## Finding the biaxial strain in the (110) plane at which CoSi (P2_13) reaches a target strain normal to the plane

Sought: the biaxial strain in the (110) plane that brings the strain normal to the plane of CoSi (P2_13) to 2.00 %, within 0.30 %. Each run uses N12 in VASP 6.6.1. Only the settings -3, -1.5, +1.5 and +3 % are available for calculation, and no values in between can be run.

The first run, at +1.5 %, gives -1.20 %. It is known that a crystal that is stretched in a plane usually gets thinner across it. Because the current value is too low, the next run used -3 % and obtained 2.73 %. A straight line through the last two runs reaches the target at about -2.2 %. The nearest available setting, -1.5 %, gives 1.29 %. No available setting meets the tolerance. The target of 2.00 % falls between the results of the adjacent settings -3 % and -1.5 %, with -1.5 % the closer at 1.29 %. By linear interpolation the target would be reached at about -2.2 %.